The target is a density of 10.477 g/cm³ for PtS (P4_2/mmc), within 0.030 g/cm³. The setting to vary is the biaxial strain in the (001) plane. Each run uses r2SCAN in GPAW. The available settings are -4.5, -3, -1.5 and 0 %. No others can be used.

The search begins at −1.5 %. This gives 10.300 g/cm³. The value so far is too low. We know that stretching a crystal usually lowers its density. The next setting is therefore −3 %. It gives 10.491 g/cm³. That lies within the tolerance. The search took two runs. Interpolated between runs, the exact target of 10.477 g/cm³ lies near −2.89 %.